The goal is a density of 7.160 g/cm³ for CdTe (rock salt), with a tolerance of 0.020 g/cm³. We vary the share of Cd replaced by Zn and calculate each case with PBEsol in GPAW. Runs can only be made at 0, 25, 50, 75 and 100 %.

A first calculation at 50 % gives 7.243 g/cm³. We are above the target so far. To learn which way to go, we calculate at 100 % as well, which gives 7.115 g/cm³. A linear estimate from the last two runs puts the target at about 82 %. The closest setting we can use is 75 %, and it gives 7.167 g/cm³. The result lies within the tolerance, so no further runs are needed.